The runs below search 9 crystals of four elements for one with a longitudinal speed of sound of 5.2 km/s, within 0.1 km/s. Candidates are taken in turn, and each is calculated with PET-OMat-S in UPET 0.3.1.

Earlier calculations supply the volume per atom of the candidates, and the table below gathers these values.

```
candidate    structure  volume per atom (Å³)
AlGa2SbAs2       I-4m2                 25.69
TaNbMo2P4         Pmm2                 15.28
AlGa3Sb3P          R3m                 27.59
ZnIn2Te2Se2       Fmm2                 32.01
Al2CuAgTe4         I-4                 29.68
CsSnI2Cl          Pmmm                 44.08
AlGa6SbAs6          Cm                 24.66
ZnCd2HgSe4          Cm                 28.44
Mg2ZrHfS6           R3                 21.19
```

The choice of candidates followed a trend seen in earlier results for crystals of four elements, where a larger volume per atom mostly comes with a lower longitudinal speed of sound. Calculating TaNbMo2P4 first yields a longitudinal speed of sound of 6.7 km/s. That result is too high, so the next candidate is a crystal with a larger volume per atom: AlGa2SbAs2, whose volume per atom is 25.69 Å³. It gives 4.6 km/s. Drawing a straight line through the two most recent results places the target near a volume per atom of 22.72 Å³. The nearest remaining candidate is Mg2ZrHfS6 (21.19 Å³), which yields 5.3 km/s. This crystal is therefore the one the search was looking for, found after three runs.